For GaN (wurtzite), we search for the shear strain between [0001] and [1-100] that gives a basal-plane lattice thermal conductivity at 300 K of 237.4 W/(m K) within 0.8 W/(m K), using r2SCAN in VASP 6.6.1. Runs exist only at the following settings: 0, +1.5, +3 and +4.5 %.

We start at +1.5 % and obtain 235.8 W/(m K).

Too low, but one run leaves the direction unknown. We therefore run at 0 %, which yields 239.9 W/(m K). The search ends without a match. The target of 237.4 W/(m K) lies between the results for the neighbouring settings 0 % and +1.5 %, yet both miss the tolerance. Of the two, +1.5 % comes closest with 235.8 W/(m K). Linear interpolation puts the target at roughly +0.9 %.